Our question concerns AlAgTe2 (I-42d): what biaxial strain in the (110) plane brings its minimum direct gap to 2.033 eV, give or take 0.007 eV? To find out, we run LMBJ calculations in VASP 6.6.1. The structures entering these calculations come from an earlier relaxation with r2SCAN. You are limited to the settings -1.6, -0.8, 0, +0.8 and +1.6 %, and no runs can be made at values in between.

The first calculation, at 0 %, yields 1.969 eV. That is below the target, but one point is not enough to know in which direction to move. A second run at +1.6 % gives 1.899 eV. A straight line through the last two runs reaches the target at about -1.46 %. The nearest available setting is -1.6 %, and it gives 2.033 eV. This result is within the tolerance, which completes the search.